Searching among crystals that contain silver for a target elastic constant C33

The search covers 13 crystals that contain silver, looking for an elastic constant C33 of 180.3 GPa within 5.0 GPa. I calculated the elastic constant C33 for one candidate at a time, with PET-OMat-S in UPET 0.3.1.

We already have the formation energy of each candidate from previous calculations. They are:

```
candidate   structure  formation energy (eV/atom)
Ag4TeS5          I4/m                      0.0268
Al4AgPd        P4/mmm                     -0.1607
Y3Ag4             R-3                     -0.3264
AlGaAg           R-3m                      0.0117
Al2AgPdSn2      P-6m2                     -0.0780
In2Cu3Ag         P3m1                      0.1877
AgInTe2           R3m                     -0.2536
Ag2AuPd         P-6m2                     -0.0590
Ag2SeS           R-3m                      0.0355
LiNd2AgBi4      P-4m2                     -0.5937
InAgAu2Sn        P3m1                     -0.1077
NiAgAsCl          R3m                     -0.2158
K5AgSe3         P-62m                     -0.8648
```

A helpful pattern from earlier work on crystals that contain silver is that those with a higher formation energy mostly have a higher elastic constant C33. We can use that to decide which candidate to try.

The search begins with Y3Ag4. Its elastic constant C33 is 100.2 GPa.

That is too low, so the next candidate should have a higher formation energy: In2Cu3Ag, with a formation energy of 0.1877 eV/atom. It gives 185.1 GPa.

This crystal is the answer, since its result is within the tolerance of the target.